**Dependence of the lattice parameter a of ReMo2S6 (P3m1) on pressure**

The pressure at which the lattice parameter a of ReMo2S6 (P3m1) reaches 3.1412 Å, within 0.0008 Å, is sought by calculations with PBE+D3(BJ) in VASP. Calculations can be carried out at 0, 1, 1.5 and 2 GPa and at no other settings.

The search is started at 2 GPa, where 3.1320 Å is obtained.
Because pressure usually shortens the lattice parameters, and the value so far is too low, the search was moved to 1 GPa. A value of 3.1415 Å was found.
This lies within the tolerance of the target, and the search is stopped here.